Search over thickness of a film with (11-20) faces for a chosen mean nearest-neighbour distance in WN2 (P6_3/mmc)

The aim is to find the thickness of a film with (11-20) faces at which the mean nearest-neighbour distance of WN2 (P6_3/mmc) reaches 1.600 Å, to within 0.002 Å. The mean nearest-neighbour distance is calculated with PET-OMat-S in UPET. Calculations are available only at the following settings: 4.4, 5.8, 7.3 and 8.7 Å.

The first setting tried is 4.4 Å, and the value there is 1.551 Å. The first run was made at a setting at one end of the range, and its value was too low, so only settings on one side remain. The next run therefore uses 5.8 Å, which gives 1.580 Å. The step was in the right direction but fell short. A run further on, at 7.3 Å, yields 1.592 Å. Continuing in the same direction, the next run is made at 8.7 Å, and gives 1.600 Å. As this falls within the tolerance, the search is complete.